Goal: among 10 crystals that contain phosphorus, one with a band gap of 0.21 eV, within 0.04 eV. Candidates run one by one with PBE in CP2K. Before these runs, each structure was relaxed with PBEsol. Mean atomic mass is known for all candidates and listed here:

\begin{tabular}{lr}
\hline
candidate & mean atomic mass (u) \\
\hline
P2Te2O9 (Cc) & 35 \\
Tl2Pt10AsP (Pmmm) & 176 \\
Ru2P (Pnma) & 78 \\
Cd3SbP (Pmm2) & 98 \\
Sn2Pb4P2O13 (Imm2) & 64 \\
GaB4P2N3 (R3m) & 22 \\
Ga3InP4 (R3m) & 56 \\
Ni4SbAs2P (Pmm2) & 67 \\
Ga2AsP (Pmn2\_1) & 61 \\
In3AsP2 (P3m1) & 80 \\
\hline
\end{tabular}

Among crystals that contain phosphorus, a higher mean atomic mass has mostly gone with a smaller band gap in earlier results. The choice follows this.

First candidate: Sn2Pb4P2O13, band gap 0.83 eV.

To bring the result down, In3AsP2 was tried, having a higher mean atomic mass of 80 u. It gives 0.20 eV.

That meets the target. The search ends with this crystal after two runs.